At which thickness of a film with (001) faces does the density of states near the Fermi level of ZrNi4As2 (P4_2/mnm) reach 0.877 states/eV per atom, within 0.009 states/eV per atom? We answer this with PBEsol calculations in the unnamed code. Settings available for runs: 3.7, 5.6, 7.4 and 9.3 Å. Intermediate values are not covered.

The first run, at 7.4 Å, gives 0.819 states/eV per atom.

That is too low, and one run does not show which way to go, so a second run is made at 5.6 Å. It gives 0.871 states/eV per atom. With this result inside the tolerance, the search is complete.